Looking through crystals that contain bismuth for a crystal of the right elastic constant C11

Among 13 crystals that contain bismuth, the goal is an elastic constant C11 of 101.38 GPa, within 6.00 GPa. Candidates are calculated individually with MACE-MPA-0 using MACE. The table below lists the formation energy of each candidate, as known from earlier calculations.

| candidate | structure | formation energy (eV/atom) |
|---|---|---|
| NaSn2BiO6 | R3 | -1.6922 |
| CsLi6BiO6 | R-3m | -1.7750 |
| GaCu2BiO4 | P-3m1 | -1.0893 |
| RbLiBi2O6 | R3 | -1.2128 |
| Sc2TiBiO6 | R3 | -2.9057 |
| Mg2BiBr | R-3m | -0.5794 |
| LaMgBiSb | P4/nmm | -0.7162 |
| TaCd2BiO6 | R-3 | -1.8677 |
| Li2NbBiO6 | R-3 | -1.9702 |
| KLiNbBiO6 | R3 | -1.8893 |
| LaPdBiSb | P4/nmm | -0.8653 |
| Lu2BiSb | R-3m | -0.8797 |
| RuBiO3 | R3c | -1.1020 |

Among crystals that contain bismuth, the earlier results show a trend: a higher formation energy mostly comes with a lower elastic constant C11. This tells us where to look.

The first candidate, LaMgBiSb, gives 82.83 GPa. Since the result is too low, I moved to a crystal with a lower formation energy, namely Lu2BiSb (-0.8797 eV/atom), which gives 100.21 GPa. That is within tolerance, so this crystal is the answer to the search.